Tuning the volume per atom of TiO (C2/m) by biaxial strain in the (001) plane

Search over biaxial strain in the (001) plane for TiO (C2/m). Goal: volume per atom = 10.527 Å³ within 0.030 Å³. Runs: PBE, CP2K. Runs are available only at -3, -2, -1 and 0 %.

First run at 0 % gives 10.871 Å³. −1 % was chosen next because stretching a crystal usually gives it more volume and the value so far is too high. It gives 10.739 Å³. Estimate by straight line: −2.6 %. Next run at −3 %: 10.478 Å³. Bracketed by −3 % and −1 %. Run at −2 %, in between: 10.608 Å³. Search ends without a match. The target, 10.527 Å³, falls between the results for the adjacent settings −3 % and −2 %, and both miss the tolerance. −3 % comes closest with 10.478 Å³. A straight line between them crosses the target near −2.6 %.

The runs so far are listed below in chronological order.

| strain (%) | volume per atom (Å³) |
|---|---|
| 0 | 10.871 |
| −1 | 10.739 |
| −3 | 10.478 |
| −2 | 10.608 |